Volume per atom among crystals of space group P2/m

Which of 10 crystals of space group P2/m has a volume per atom of 26.19 Å³, within 0.50 Å³? Candidates are calculated one after another with AM05 in SIESTA.

Each candidate's mean atomic mass, known beforehand, is given in the following table.

```
candidate   mean atomic mass (u)
PdPtSe4                    102.9
TaPt2WTe8                  148.0
TiMo7                       89.9
RhRu                       102.0
ScInSeO2                    54.1
ZrHfW2O8                    63.8
TaMo3                      117.2
Bi4P4TeS5                   89.1
TaVO5                       44.6
PdPtTe2Se2                 119.1
```

Among crystals of space group P2/m, a higher mean atomic mass has mostly gone with a larger volume per atom in earlier results, and the search uses this to choose. The search opens with ZrHfW2O8, whose volume per atom comes out as 11.94 Å³. The value is below the target. A candidate with a higher mean atomic mass, TaPt2WTe8 at 148.0 u, gives 26.51 Å³. This is the crystal the search was looking for, found after two runs.